Among 12 crystals that contain cadmium, which one has an effective electron mass of 0.410 mₑ to within 0.010 mₑ? We calculate the effective electron mass with LDA in FLEUR, taking one candidate at a time. Before these calculations, the structures were relaxed with a different method, PBE.

Earlier calculations provide the band gap of every candidate. These values are collected in the following table.

| candidate | structure | band gap (eV) |
|---|---|---|
| CdS | zinc blende | 0.747 |
| CdPb2Cl6 | I4/mmm | 1.756 |
| MgCd2Se2S | Imm2 | 0.948 |
| CaCdF4 | Pmmn | 3.860 |
| CsRbCd2F6 | Fm-3m | 2.885 |
| Mg2Cd2TeSe3 | P3m1 | 0.667 |
| CaCdSn2O6 | R3 | 1.619 |
| BeCdSi2P4 | I-4 | 1.264 |
| ZnCdTe2 | P-4m2 | 0.480 |
| Cd2PbF6 | I4/mmm | 2.373 |
| CdPbTeS | R3m | 0.573 |
| ZnAl4CdO8 | F-43m | 3.022 |

Among crystals that contain cadmium, a larger band gap mostly goes with a larger effective electron mass, as earlier results show. This tells us which candidates to try first.

For BeCdSi2P4, the first candidate, the calculation yields 0.343 mₑ. Too low. Following the rule of thumb, we move to a larger band gap and calculate CdPb2Cl6 (1.756 eV), which gives 0.333 mₑ. With CdPb2Cl6 the value moves away from the target, which shows that the band gap is not the only factor. We carry on with the search. To raise the value, the next candidate is CsRbCd2F6, with a larger band gap, namely 2.885 eV. Its result is 0.404 mₑ. The result agrees with the target within the tolerance, so the search ends with this crystal.